Here the goal is a minimum direct gap of 5.3 eV, to within 0.1 eV, among 9 crystals with the cubic perovskite structure. I did the calculations one by one with G0W0@PBEsol in VASP. All geometries had been relaxed with PBE before I ran these calculations.

I started from the mean atomic mass, which is known for all candidates:

| candidate | mean atomic mass (u) |
|---|---|
| SnPbO3 | 74.8 |
| CsPbBr3 | 116.0 |
| SrZrO3 | 45.4 |
| LaAlO3 | 42.8 |
| CsPbI3 | 144.2 |
| SrTiO3 | 36.7 |
| BaZrO3 | 55.3 |
| SrHfO3 | 62.8 |
| CaZrO3 | 35.9 |

Earlier results for crystals with the cubic perovskite structure suggest that the minimum direct gap is mostly smaller when the mean atomic mass is higher. That guided my choice. For SrTiO3, my first candidate, the minimum direct gap is 3.6 eV. The value is too low, so CaZrO3 is tried next for its lower mean atomic mass of 35.9 u. It gives 5.3 eV. This is the one, and the search ends here.